**Searching crystals that contain magnesium for a wanted band gap**

The task was to find a crystal with a band gap of 2.51 eV, within 0.10 eV, among 11 crystals that contain magnesium. Calculations used PBE in Quantum ESPRESSO, one crystal after another. The table shows the formation energy of the candidates, as found in earlier calculations.

| candidate | structure | formation energy (eV/atom) |
|---|---|---|
| MgSiO3 | R32 | -2.575 |
| CaMg10Cd | P6/mmm | 0.082 |
| Mg2Ga3InO8 | R-3m | -2.029 |
| Sr2MgWO6 | I4/m | -2.749 |
| LiMg2 | R32 | -0.030 |
| Mg2Cd2HgSe5 | P3m1 | -0.778 |
| MgSnO2 | P3m1 | -1.679 |
| Mg2Zn3Cd2Te7 | R3m | -0.571 |
| Mg2CdAg3 | P-3m1 | -0.204 |
| BaMgTeSe | R3m | -1.383 |
| MgNb2O6 | Cmmm | -2.679 |

Earlier results for crystals that contain magnesium showed a pattern. Those with a higher formation energy mostly had a smaller band gap. This guided the choice.

First came Mg2Zn3Cd2Te7. Its band gap was 0.81 eV. Too low. The next candidate needed a lower formation energy. MgSnO2 had -1.679 eV/atom and gave 0.30 eV. The result for MgSnO2 moved away from the target. This went against the rule of thumb. So formation energy was not all that counted. The search went on. With the result too low, the search turns to a lower formation energy. Sr2MgWO6, with -2.749 eV/atom, gives 3.03 eV. We drew a straight line through the last two results. It reached the target at a formation energy of about -2.545 eV/atom. The closest remaining candidate was MgSiO3 (-2.575 eV/atom). It gave 4.87 eV. MgSiO3 did not follow the rule. Its result moved away from the target. Formation energy alone did not decide the outcome. We continued. With the result above the target, we turned to Mg2Ga3InO8, whose formation energy of -2.029 eV/atom is higher. It yielded 2.55 eV. This was the crystal we were looking for. The search stopped.